We search for the strain along [010] under uniaxial stress that brings the Fermi velocity of FeNiPdPt (Pmmm) to 3.202 ×10⁵ m/s ± 0.005 ×10⁵ m/s, using PBEsol in GPAW 26.7.0. Only -1, 0, +1 and +2 % can be used as settings for the runs.

Starting from 0 % gives 3.182 ×10⁵ m/s. With the value too low and only one point so far, the next calculation is placed at +1 %, which yields 3.153 ×10⁵ m/s. A straight line through the last two results puts the target near -0.7 %. We run the nearest available setting, -1 %, and get 3.205 ×10⁵ m/s. With the result this close to 3.202 ×10⁵ m/s, within the tolerance, no further runs are needed. The search took three runs.